**How to find the share of Zr replaced by Ti that gives Zr3HfO8 (I-42m) a wanted density**

Using PBEsol in SIESTA, we calculate the density of Zr3HfO8 (I-42m) at several settings of the share of Zr replaced by Ti, looking for the one that gives 6.812 g/cm³ within 0.050 g/cm³. Runs are available at 0, 33.3, 66.7 and 100 % and at no other settings.

To begin, we try 0 %. The result is 7.236 g/cm³. The value from the first run, made at the end of the range, is too high. The remaining settings all lie on one side, so 66.7 % comes next. It yields 6.467 g/cm³. A straight line through the last two runs reaches the target at about 37 %. The nearest available setting is 33.3 %, which gives 6.827 g/cm³. With 6.827 g/cm³ at 33.3 %, the target is met, and the search is done after three runs.